**Search among crystals of space group R-3m for a target formation energy**

Of 11 crystals of space group R-3m, which reaches a formation energy of -0.392 eV/atom, within 0.060 eV/atom? Calculations with PBEsol in CP2K answer this, one candidate at a time.

Each candidate is listed with its known mean atomic mass:

```json
[
  {"candidate": "ScAlGeO", "mean atomic mass (u)": 40.1},
  {"candidate": "Ta3Sb2", "mean atomic mass (u)": 157.3},
  {"candidate": "Pd5Ge2", "mean atomic mass (u)": 96.8},
  {"candidate": "IrPb", "mean atomic mass (u)": 199.7},
  {"candidate": "Cs4GeSnCl12", "mean atomic mass (u)": 63.8},
  {"candidate": "Sc6InN7", "mean atomic mass (u)": 34.5},
  {"candidate": "TaMo", "mean atomic mass (u)": 138.4},
  {"candidate": "ScGaGeO", "mean atomic mass (u)": 50.8},
  {"candidate": "Al4CdPt", "mean atomic mass (u)": 69.2},
  {"candidate": "LuTlSe2", "mean atomic mass (u)": 134.3},
  {"candidate": "ScInGeO", "mean atomic mass (u)": 62.1}
]
```

For crystals of space group R-3m, earlier results link a higher mean atomic mass to a higher formation energy in most cases. The choice follows this rule.

1. For ScAlGeO, the first candidate, the formation energy is -1.476 eV/atom.
2. The result lies below the target, so Pd5Ge2 is tried next, as its mean atomic mass is higher (96.8 u). It gives -0.376 eV/atom.

The result is within the tolerance. This crystal is the one sought, found after two runs.